The question was at which biaxial strain in the (001) plane the volume per atom of FeCoNi2 (Pmmm) comes to 10.43 Å³, within 0.02 Å³. I answered it by calculations with PBEsol in VASP 6.6.1. The calculations can only be carried out at -3, -2, -1 and 0 %, so the answer is limited to these settings.

The first run, at −3 %, gave 10.18 Å³. It is known that stretching a crystal usually gives it more volume. As the value was too low, the next run used −2 %, and the result was 10.30 Å³. Drawing a straight line through the last two results, one arrives at about −0.9 %. The closest setting available is −1 %, and it gave 10.44 Å³. The target is therefore reached at −1 %, where the value is 10.44 Å³. This required three runs.